### Search over biaxial strain in the (001) plane for a set band gap in Ta2O5 (Pmmn)

Target: a band gap of 2.031 eV for Ta2O5 (Pmmn), within 0.006 eV. The setting varied is biaxial strain in the (001) plane, and each run uses LDA in VASP. The crystal structures had been relaxed beforehand with PBEsol. Calculations are restricted to 0, +0.75, +1.5 and +2.25 %, with no values in between.

The search starts at 0 %, which gives 2.163 eV.

Too high at the first, end-of-range setting. That leaves settings on one side only. The next, +1.5 %, gives 2.028 eV.

That is close enough to 2.031 eV, and the search finishes here.

An exact value of 2.031 eV would lie at roughly +1.467 %, interpolated between runs.